Using VASP with PBEsol, we search for the biaxial strain in the (0001) plane at which the density of TiMoN2 (P-6m2) equals 7.19 g/cm³ within 0.01 g/cm³. Calculations can only be run at the following settings: -0.8, 0, +0.8 and +1.6 %.

Starting at +0.8 %, we obtain 7.29 g/cm³. At this stage the value is too high. We know that stretching a crystal usually lowers its density, so we move to +1.6 % and obtain 7.19 g/cm³. The target of 7.19 g/cm³ is met within the tolerance, and the search ends here.